We look among 12 crystals that contain arsenic for one whose longitudinal speed of sound equals 8.647 km/s to within 0.100 km/s. Each candidate in turn receives a PET-MAD-S 1.6 calculation in UPET 0.3.1.

We know the mean atomic mass of all candidates in advance, as the table below shows.

| candidate | structure | mean atomic mass (u) |
|---|---|---|
| B5SbAsP3 | R3m | 34.37 |
| AlIn4BAs5P | Cm | 75.22 |
| GaIn4As2P3 | R3m | 77.18 |
| Al3B2As3P2 | R3m | 38.93 |
| Sr2Ag2BiAs | P-6m2 | 112.48 |
| YSc2InAs4 | I4/mmm | 74.17 |
| Zr2Hf2AsC3 | R-3m | 81.30 |
| Na2LiAs3S6 | P2/m | 39.17 |
| AlIn3Sb2As2 | R3m | 95.60 |
| Na4Ag2SbAs | Amm2 | 63.05 |
| Al5InSbAs3P2 | Cm | 54.85 |
| BaCd2As2 | P-3m1 | 102.40 |

The choice of the next candidate follows a trend seen in earlier results for crystals that contain arsenic: a higher mean atomic mass mostly comes with a lower longitudinal speed of sound.

The first candidate is Al3B2As3P2, and its longitudinal speed of sound comes out as 6.951 km/s. We are below the target and move to B5SbAsP3, whose mean atomic mass of 34.37 u is lower. This gives 8.642 km/s. The result meets the target of 8.647 km/s, so this crystal is the one sought.